For CdTe (zinc blende) we ask which shear strain between [001] and [110] gives a band gap of 1.505 eV within 0.006 eV. The answer comes from a series of HSE06 calculations carried out in the unnamed plane-wave code. The available settings are 0, +1.5, +3 and +4.5 %, and no others can be used for a run.

The first run, at +4.5 %, gives 1.380 eV.

The first run used a setting at one end of the range, and its value came out too low. That leaves only settings on one side, so the next run uses +3 %, which gives 1.423 eV.

A straight line through the last two runs reaches the target at about +0.1 %. The nearest setting available is 0 %, and it gives 1.503 eV.

That is within the tolerance, and the search ends here.